This search looks for the biaxial strain in the (001) plane that gives BaS2 (C2/c) a band gap of 2.558 eV ± 0.009 eV. The runs are made with HSE06@PBE in GPAW 26.7.0. The geometries come from an earlier relaxation with PBEsol. Runs are possible only at 0, +1, +2 and +3 %.

The search begins at +3 %, which gives 2.733 eV.
The first run used a setting at one end of the range. Its value was too high. Only settings on one side remain. The next run uses +2 %. It gives 2.702 eV.
The value moved the right way but is still short of the target. Going on to +1 % gives 2.618 eV.
The linear estimate from the last two runs is about +0.3 %. The next run uses the nearest available setting, 0 %, and gives 2.561 eV.
This is within the tolerance of the target. The search ends with four runs in total.

Below is every run from this search, earliest first.

| strain (%) | band gap (eV) |
|---|---|
| 3 | 2.733 |
| 2 | 2.702 |
| 1 | 2.618 |
| 0 | 2.561 |